This search covers 12 crystals of four elements. It seeks a Debye temperature of 479 K (tolerance 20 K) and calculates it with PBEsol in the unnamed plane-wave code for one candidate at a time.

For each candidate, the volume per atom from earlier calculations is as follows.

| candidate | structure | volume per atom (Å³) |
|---|---|---|
| Ba6SiGeO2 | P4/mmm | 29.711 |
| Cu2HIO | Pnma | 17.161 |
| GaCuSiSe4 | I-4 | 22.565 |
| TaAl5CuW | P4/mmm | 14.864 |
| Ga2SbAsN2 | P3m1 | 17.091 |
| Ba3ZrSn2O9 | P4/mmm | 14.213 |
| Sc4AlInN6 | C2/m | 10.939 |
| Nb4WC2N3 | P-6m2 | 10.688 |
| CaCoNiSi2 | I-4m2 | 14.648 |
| Cs4Ag3AuO4 | Fmm2 | 26.205 |
| TaCu3SeS3 | R3m | 20.467 |
| AlGaCu2O4 | P2/m | 10.406 |

Guide for crystals of four elements, from earlier results: a larger volume per atom mostly comes with a lower Debye temperature.

The first candidate is Cu2HIO. Its Debye temperature comes out at 193 K. To bring the value up, AlGaCu2O4 follows, whose volume per atom of 10.406 Å³ is smaller. Result: 541 K. On a straight line through the last two points, the target lies near a volume per atom of 11.609 Å³. Sc4AlInN6 (10.939 Å³) is nearest and yields 782 K. For Sc4AlInN6, the result moved away from the target. Volume per atom does not tell the whole story, so the search continues. Since the value exceeded the target, the next candidate was TaAl5CuW, with a larger volume per atom of 14.864 Å³. Its result was 468 K. With this result the search is complete: this crystal meets 479 K.